Target: a band gap of 1.8 eV within 0.1 eV. Candidates: 14 crystals of space group Pmm2. Calculations: GLLB-SC, GPAW 26.7.0, one at a time. The crystal structures were relaxed beforehand with r2SCAN.

Known in advance, the mean atomic mass of every candidate:

| candidate | mean atomic mass (u) |
|---|---|
| Cd4TeSe2S | 96 |
| AlIn3As2P2 | 73 |
| TaNbO5 | 51 |
| BeCdSeS | 58 |
| Al3InAs2P2 | 51 |
| Si11Sn | 36 |
| Al3InAs4 | 62 |
| MgCdHg2Se4 | 107 |
| MgCdHg2S4 | 83 |
| MgZn5S6 | 45 |
| HgPbSeS | 130 |
| CaSn2PbO6 | 58 |
| Ba3ZrTi2O9 | 50 |
| MgCdHg2Te4 | 131 |

Trend for crystals of space group Pmm2 from earlier results: higher mean atomic mass, mostly smaller band gap. The candidates are chosen accordingly. For MgCdHg2Te4, the first candidate, the band gap is 0.8 eV. The result falls short of the target. Next: MgCdHg2Se4, whose mean atomic mass is lower (107 u). Result: 0.9 eV. Too low. Next candidate, lower in mean atomic mass: MgCdHg2S4 (83 u), with 1.7 eV. The target is 1.8 eV, and this crystal meets it. Total: three runs.